This section searches 10 crystals of space group R3m for one whose lattice thermal conductivity at 300 K equals 9.0 W/(m K), allowing a deviation of 0.9 W/(m K). Each candidate is calculated separately in UPET 0.3.1 with PET-OMAD-S.

For each candidate, the transverse speed of sound has been determined in previous calculations, as summarised in the table below.

| candidate | transverse speed of sound (km/s) |
|---|---|
| AlGa2In2P5 | 2.97 |
| AlTlAsP | 2.28 |
| BaTiO3 | 2.98 |
| Cd2TeS | 1.56 |
| AlIn4Sb5 | 1.99 |
| Ga3In2P5 | 2.84 |
| AlIn4N5 | 2.94 |
| Ge11Pb3 | 1.87 |
| AlGa2In2As5 | 2.42 |
| AlGa2In2Sb5 | 2.07 |

Earlier results for crystals of space group R3m show that those with a higher transverse speed of sound mostly also have a higher lattice thermal conductivity at 300 K. This tendency guides the choice of candidates here.

The search begins with AlGa2In2As5, for which the calculation gives 12.9 W/(m K). To lower the result, a candidate with a lower transverse speed of sound is selected, namely AlTlAsP (2.28 km/s). It yields 15.6 W/(m K). This departs from the rule of thumb: the result for AlTlAsP lies further from the target, so factors other than the transverse speed of sound must also play a part. To lower the result, a candidate with a lower transverse speed of sound is selected, namely AlIn4Sb5 (1.99 km/s). It yields 9.0 W/(m K). The deviation from the target lies within the tolerance. This crystal is accordingly the one sought, found after three runs.